A wanted mean nearest-neighbour distance for TiClO (Pmmn) by adjusting the strain along [010] under uniaxial stress

The question is which strain along [010] under uniaxial stress gives TiClO (Pmmn) a mean nearest-neighbour distance of 2.1260 Å, with a tolerance of 0.0020 Å. rev-vdW-DF2 calculations in CP2K settle it. Only the settings -2.25, -1.5, -0.75 and 0 % are available for calculation, and no values in between can be run.

A first run at -2.25 % yields 2.1056 Å.
It is known that stretching a crystal usually moves its atoms apart. Because the current value is too low, the next run used -1.5 % and obtained 2.1158 Å.
The last two runs, joined by a straight line, point to about -0.75 %. At -0.75 %, the nearest available setting, the result is 2.1260 Å.
That result is within the tolerance, and the search stops after three runs.